Search among crystals of space group Cm for a given mean nearest-neighbour distance

Question: which of 13 crystals of space group Cm has a mean nearest-neighbour distance of 1.9005 Å, within 0.0400 Å? The mean nearest-neighbour distance is calculated with MACE-MPA-0+D3(BJ) in MACE, one candidate at a time.

For all candidates the mean atomic mass is available in advance, as listed below.

| candidate | mean atomic mass (u) |
|---|---|
| GdGa3O6 | 46 |
| In4Te2SeS | 103 |
| GaInSbAs | 95 |
| TiSn2Se2S4 | 63 |
| LaLu5Al2O12 | 63 |
| Hf2TeSe3 | 120 |
| Bi5SbTe9 | 154 |
| Mg2ZnCdSe2S2 | 56 |
| CdHgS2 | 94 |
| Mo3Te2Se3S | 90 |
| Ga3AlN4 | 37 |
| Bi2Te2S | 141 |
| W2Se3S | 106 |

Earlier results for crystals of space group Cm show that those with a higher mean atomic mass mostly have a larger mean nearest-neighbour distance. This guides the choice of candidates. GaInSbAs is taken first. Result: 2.5865 Å. This is too high, so a crystal with a lower mean atomic mass is next: GdGa3O6, with a mean atomic mass of 46 u. It gives 1.9105 Å. This crystal satisfies the tolerance for the target value 1.9005 Å, which ends the search after two runs.